**A target volume per atom among crystals of space group Pm**

Which of these 12 crystals of space group Pm has a volume per atom of 17.70 Å³, within 0.90 Å³? We find out by calculating one candidate after another with PBEsol in VASP.

The table lists the known mean atomic mass of each candidate.

| candidate | mean atomic mass (u) |
|---|---|
| Be16H | 8.5 |
| K8Pt4H | 84.2 |
| HfC | 95.3 |
| Sn2Se3S | 84.4 |
| SiC | 20.0 |
| K2AuH3 | 46.4 |
| Ga3AlN4 | 36.5 |
| MgGaF5 | 27.0 |
| Mg3SnSe4 | 63.4 |
| Ba4Zr3HfO12 | 59.7 |
| GaAl3N4 | 25.8 |
| K16H | 36.9 |

Earlier results on crystals of space group Pm link the two properties. Where the mean atomic mass is higher, the volume per atom is mostly larger as well, and this guides which candidate to try.

The first crystal calculated is Be16H. Result: 7.67 Å³. Too low. So next a crystal with a higher mean atomic mass: GaAl3N4, whose mean atomic mass is 25.8 u. It gives 10.68 Å³. On a straight line through the last two points, the target needs a mean atomic mass of roughly 66.1 u. Nearest among those left: Mg3SnSe4, at 63.4 u. It gives 22.02 Å³. Join the last two results with a straight line and the target falls at a mean atomic mass near 49.1 u. We take K2AuH3, with 46.4 u, and get 17.28 Å³. That settles it. This crystal is the one looked for.